For ZnSe (zinc blende), which biaxial strain in the (001) plane gives a minimum direct gap of 2.804 eV, within 0.010 eV? Each run is a TASK calculation in GPAW. Before these calculations, the structures were relaxed with PBEsol. The calculations can be done at 0, +0.8, +1.6 and +2.4 % and at no other setting.

At 0 %, the first run gives 2.917 eV. The first run used a setting at one end of the range. Its result was too high. Only settings on one side remain. The next run uses +0.8 % and gives 2.845 eV. A straight line through the last two runs reaches the target at about +1.26 %. The nearest available setting is +1.6 %. It gives 2.775 eV. Neighbouring settings +0.8 % and +1.6 % bracket the target 2.804 eV. Both results miss the tolerance. So no available setting works. The nearest result belongs to +1.6 %: 2.775 eV. Interpolating linearly gives about +1.27 %.